There are 13 crystals of space group C2 to choose from. We want a band gap of 1.12 eV, with a tolerance of 0.20 eV. VASP 6.6.1 computes one candidate at a time with LAK. All structures had been relaxed with PBE before this step. The table below lists the known mean atomic mass of each candidate.

| candidate | mean atomic mass (u) |
|---|---|
| Zr2HfCN2 | 67 |
| Y2TaNbO8 | 48 |
| TeSe2 | 95 |
| Ag4SiCO6 | 47 |
| Sn3Pb2C5 | 83 |
| Si3Pb2C5 | 56 |
| Al2GaP3O12 | 23 |
| Si3Ge3N8 | 30 |
| Ge3Pb2C5 | 69 |
| SiGe2SnO8 | 35 |
| LaB3O6 | 27 |
| Pb6Te3Se2S | 151 |
| Ga4In4Sb3As3P2 | 87 |

Earlier results for crystals of space group C2 show a pattern. Those with a higher mean atomic mass mostly have a smaller band gap. This guides the choice. We start with Zr2HfCN2. The result is 0.00 eV. The value falls short of the target. We pick a lower mean atomic mass. Ag4SiCO6 has 47 u and yields 1.15 eV. This crystal fits. The search is complete after two runs.